Here is how I looked for the biaxial strain in the (001) plane that brings the phonon-limited electron mobility at 300 K in the strained plane of Li2Se (antifluorite) to 120.8 cm²/(V s), within 0.7 cm²/(V s). All runs used PBEsol in Quantum ESPRESSO. Mobilities combine HSE06 bands (VASP) with GGA electron–phonon couplings (Quantum ESPRESSO). Only 0, +0.5, +1 and +1.5 % are available as settings for these runs.

First I tried +0.5 % and got 122.5 cm²/(V s).
Since the value was too high and a single run gives no direction, I tried 0 % next and got 118.8 cm²/(V s).
Neither of the adjacent settings 0 % and +0.5 % gets within the tolerance, although 120.8 cm²/(V s) lies between what they give. The best of them is +0.5 %, with 122.5 cm²/(V s). By linear interpolation the target would be reached at about +0.27 %, which is not one of the available settings.